I want to know at which share of Sc replaced by Al the lattice parameter a of ScIr (CsCl type) reaches 2.998 Å, within 0.010 Å. I answer this with PBEsol calculations in VASP. The available runs cover 0, 25, 75 and 100 % and nothing in between.

Starting at 0 %, I obtain 3.191 Å. My first run used a setting at one end of the available range, and the value came out too high. That left only the settings on one side. I ran 25 % next, and it gave 3.139 Å. The linear estimate from the last two points is 93 %. I take 100 % as the nearest available setting. It gives 2.991 Å. This result meets the target within the tolerance, and three runs were enough.

All runs described above are listed below in the order I made them.

<table>
<tr><th>share replaced (%)</th><th>a (Å)</th></tr>
<tr><td>0</td><td>3.191</td></tr>
<tr><td>25</td><td>3.139</td></tr>
<tr><td>100</td><td>2.991</td></tr>
</table>